The question is which of 13 crystals that contain scandium has a linear thermal expansion coefficient at 300 K of 9.2 ×10⁻⁶/K within 0.3 ×10⁻⁶/K. To answer it, we calculate the linear thermal expansion coefficient at 300 K with PBEsol in VASP, taking the candidates one by one. Each candidate's shear modulus is already available from earlier calculations, and the table below sets these values out.

```
candidate   structure  shear modulus (GPa)
Sc3Au2Rh        P-3m1                 36.7
ScInN2          I-42d                 43.8
ScHfB4           Pmmm                234.2
Sc2AlN3         P-3m1                156.8
CaScGeH         P-6m2                 26.5
Sc2AlIn5       I4/mmm                 33.4
YScS2          P4/mmm                 51.5
Sc3AlIr4        Im-3m                 90.8
ScAlO3            R3c                103.3
Sc2InN3         P-3m1                124.6
Sc2CuRu        P4/mmm                 56.5
ScHfNi4Si4       Cmmm                 75.0
Sc4AsP3         Pm-3m                 63.8
```

Within crystals that contain scandium, earlier results show that a smaller linear thermal expansion coefficient at 300 K is mostly found together with a higher shear modulus, and we let this guide the choice. The search opens with Sc2CuRu, whose calculated linear thermal expansion coefficient at 300 K is 10.5 ×10⁻⁶/K. This is too high, so a crystal with a higher shear modulus is chosen next: ScHfNi4Si4, with a shear modulus of 75.0 GPa. It gives 9.2 ×10⁻⁶/K. That falls within the tolerance, so the search ends here with this crystal after two runs.